Adjustment of share of Pb replaced by Ba to reach the required volume per atom of PbSO3 (Pnma)

The task was to find the share of Pb replaced by Ba at which the volume per atom of PbSO3 (Pnma) reached 16.118 Å³, within 0.080 Å³. This was determined with PBEsol calculations in Quantum ESPRESSO 7.5. Runs were restricted to 0, 25, 50, 75 and 100 %.

Run one was done at 0 % and gave 14.556 Å³. The initial setting was at one end of the range, and the result was too low. All remaining candidates lay on one side of it. The next run used 25 % and gave 14.959 Å³. A linear estimate from the last two results put the target at about 97 %. The run was made at 100 %, the closest setting, and gave 16.114 Å³. The tolerance was met, and the search ended here.